At which biaxial strain in the (001) plane does the minimum optical phonon frequency of NiSi2 (fluorite) reach 298.3 cm⁻¹, within 0.9 cm⁻¹? Calculations with LDA in VASP 6.6.1 answer this. We can compute results at -1.2, 0, +1.2 and +2.4 %, and at no other setting.

At 0 %, the first run yields 312.2 cm⁻¹. This lies above the target. To learn which way to go, a second run follows at +2.4 %. It yields 297.8 cm⁻¹. This matches the target within the tolerance, so the search ends after two runs. An interpolation between the runs gives about +2.32 % for exactly 298.3 cm⁻¹.